The question was at which biaxial strain in the (001) plane the effective hole mass of Sc2GaInS6 (Cm) reaches 0.695 mₑ, within 0.006 mₑ. We answered it with PBEsol calculations in VASP. The possible settings were -2, -1, 0, +1 and +2 %, and runs were restricted to these.

We started at 0 %, which gave 0.665 mₑ. Too low. With only one point the direction was unclear, so we ran a second calculation at -2 %, which gave 0.596 mₑ. Following a straight line through the last two points, the target should be reached near +0.9 %. We used +1 %, the nearest available setting, and obtained 0.697 mₑ. That result met the target of 0.695 mₑ, and no further runs were made.